## Control of the biaxial strain in the (110) plane to set the density of Zr3Au (Pm-3n)

At which biaxial strain in the (110) plane does Zr3Au (Pm-3n) attain a density of 9.869 g/cm³ (tolerance 0.020 g/cm³)? This is addressed with PBEsol calculations performed in VASP 6.6.1. Calculations are available only at the following settings: -3, -2, -1 and 0 %.

Starting at -3 %, the calculation returns 9.973 g/cm³. The result so far is too high. Given that stretching a crystal usually lowers its density, -2 % is chosen next and yields 9.862 g/cm³. This meets the target of 9.869 g/cm³ within tolerance, and the search stops.